The aim is to establish the biaxial strain in the plane normal to [001] for which the volume per atom of BP (zinc blende) lies within 0.03 Å³ of 11.46 Å³. To this end, runs at several settings were made with r2SCAN in the unnamed plane-wave code. Calculations can be performed only at the following settings: -1.02, -0.43, 0, +0.57 and +2.36 %.

The search begins at 0 %, where the value obtained is 11.67 Å³. At this stage the result is too high. It is known that stretching a crystal usually gives it more volume, and the search therefore moves to -1.02 %, where the value is 11.48 Å³. This value lies within the tolerance, so no further runs are needed.